Problem: 8 crystals that contain arsenic are candidates for a maximum zone-centre phonon frequency without LO shift of 350.1 cm⁻¹, within 6.0 cm⁻¹. We calculate them one by one with revPBE in SIESTA.

From earlier calculations, the candidates have the following values of bulk modulus.

| candidate | bulk modulus (GPa) |
|---|---|
| MgSnAs2 (P3m1) | 39.56 |
| InAs (zinc blende) | 47.18 |
| Al3SbAs2 (Imm2) | 57.72 |
| Al3Sb2As (Imm2) | 52.55 |
| GaAs (zinc blende) | 57.74 |
| CsHg4As3 (P4/mmm) | 22.67 |
| Al3As2P (P3m1) | 69.96 |
| AlAs (wurtzite) | 63.89 |

Guide: in earlier results for crystals that contain arsenic, the maximum zone-centre phonon frequency without LO shift is mostly higher where the bulk modulus is higher. Calculating Al3Sb2As first yields a maximum zone-centre phonon frequency without LO shift of 331.4 cm⁻¹. To bring the value up, we choose a higher bulk modulus. Al3SbAs2 has 57.72 GPa and gives 340.5 cm⁻¹. A straight line through the last two results puts the target at a bulk modulus of about 63.17 GPa. Of the crystals left, AlAs comes nearest (63.89 GPa), and it gives 348.5 cm⁻¹. This is the one looked for. It agrees with 350.1 cm⁻¹ within the tolerance.